Among 15 crystals that contain indium, one is sought whose volume per atom lies within 0.6 Å³ of 22.6 Å³. Each candidate is calculated in turn with PBE in VASP 6.6.1. The mean atomic mass of each candidate is already known and is listed below.

```json
[
  {"candidate": "In2O3", "structure": "R-3c", "mean atomic mass (u)": 56},
  {"candidate": "In4SbAs3", "structure": "I-42m", "mean atomic mass (u)": 101},
  {"candidate": "PrInBr4", "structure": "R-3m", "mean atomic mass (u)": 96},
  {"candidate": "In3Se", "structure": "P4mm", "mean atomic mass (u)": 106},
  {"candidate": "InSb3", "structure": "I4/mmm", "mean atomic mass (u)": 120},
  {"candidate": "Al4In", "structure": "Im-3m", "mean atomic mass (u)": 45},
  {"candidate": "In6O", "structure": "P-31c", "mean atomic mass (u)": 101},
  {"candidate": "In3Sb", "structure": "I4/mmm", "mean atomic mass (u)": 117},
  {"candidate": "Ga2InP3", "structure": "I4/mmm", "mean atomic mass (u)": 58},
  {"candidate": "In3P2", "structure": "R-3c", "mean atomic mass (u)": 81},
  {"candidate": "Al5InSb6", "structure": "P-4m2", "mean atomic mass (u)": 82},
  {"candidate": "In4Ru", "structure": "P4/nbm", "mean atomic mass (u)": 112},
  {"candidate": "In3PN2", "structure": "P6/mmm", "mean atomic mass (u)": 67},
  {"candidate": "HfIn2Se5", "structure": "P4/mmm", "mean atomic mass (u)": 100},
  {"candidate": "Ti2In", "structure": "antifluorite", "mean atomic mass (u)": 70}
]
```

The choice is guided by earlier results for crystals that contain indium: in most of them, a higher mean atomic mass is accompanied by a larger volume per atom.

The calculation of In4SbAs3, as first candidate, yields 31.3 Å³. This is too high, so a crystal with a lower mean atomic mass is taken next: In3PN2, with 67 u. It gives 17.2 Å³. Estimate (straight line through the last two results): mean atomic mass about 80 u. Nearest remaining: In3P2 (81 u). Result: 26.5 Å³. A straight line through the last two results puts the target at a mean atomic mass of about 75 u. Of the remaining candidates, Ti2In (70 u) comes nearest, and it gives 22.2 Å³. This crystal is therefore the one sought, and no further candidates are examined.